For CdMoTeO6 (P-42_1m), the minimum direct gap should come to 4.72 eV, within 0.01 eV. Calculations with HSE06@PBE in GPAW determine the biaxial strain in the (001) plane needed. The geometries come from an earlier relaxation with rev-vdW-DF2. Calculations are available only at the following settings: -2.4, -1.2, 0, +1.2 and +2.4 %.

At +1.2 %, the result is 4.75 eV. The value is above the target, but the direction is not yet known, so we try −1.2 %. This gives 4.65 eV. From the last two runs, a linear estimate gives about +0.5 %. The closest available setting, 0 %, yields 4.72 eV. With 4.72 eV at 0 %, the target of 4.72 eV is met. The search took three runs.